Locating the strain along [100] under uniaxial stress that yields a desired transverse strain for SrCaRu2O6 (Imm2)

At which strain along [100] under uniaxial stress does the transverse strain of SrCaRu2O6 (Imm2) reach -0.230 %, within 0.040 %? We answer this with r2SCAN calculations in VASP. Calculations are available only at -1.5, -0.75, +0.75 and +1.5 %.

We start at -0.75 % and obtain 0.213 %. The value obtained so far is too high. It is known that a crystal that is stretched in one direction usually shrinks across it, so the search moves to +1.5 % and obtains -0.424 %. The last two results, joined by a straight line, meet the target at roughly +0.81 %. At +0.75 %, the nearest setting, the calculation yields -0.215 %. No further adjustment is required, as this result meets the tolerance.

For reference, each run is listed below in order of execution.

```
strain (%)	transverse strain (%)
-0.75	0.213
1.5	-0.424
0.75	-0.215
```